This entry finds the share of As replaced by P at which the density of GaAlAs2 (Pmc2_1) reaches 3.67 g/cm³, within 0.06 g/cm³. Calculations with WC in SIESTA 5.4.2 supply each value. Runs are possible at 0, 25, 50, 75 and 100 % only.

The search begins at 0 %, which yields 4.40 g/cm³. The first result, from a setting at the end of the range, lies above the target. The remaining settings all lie on one side, and the search picks 50 % from them. This run returns 3.84 g/cm³. A straight line through the last two runs reaches the target at about 65 %. The nearest available setting is 75 %, and it gives 3.53 g/cm³. The search ends without a match. The results for 50 % and 75 %, two adjacent settings, enclose 3.67 g/cm³ but both miss the tolerance. Of the two, 75 % comes closest with 3.53 g/cm³. Interpolating linearly between them gives an estimate of about 64 %.